Aim: find the biaxial strain in the (11-20) plane at which Co3Sn2S2 (R-3m) has a mean nearest-neighbour distance of 2.2750 Å, within 0.0020 Å. Method: PBEsol, run in GPAW. Runs are possible only at -3, -2, -1 and 0 %.

At 0 %, the first calculation gives 2.2869 Å. −1 % is tried next because the value so far is too high and stretching a crystal usually moves its atoms apart. The result is 2.2764 Å. This lies close enough to the target of 2.2750 Å, and the search stops after two runs.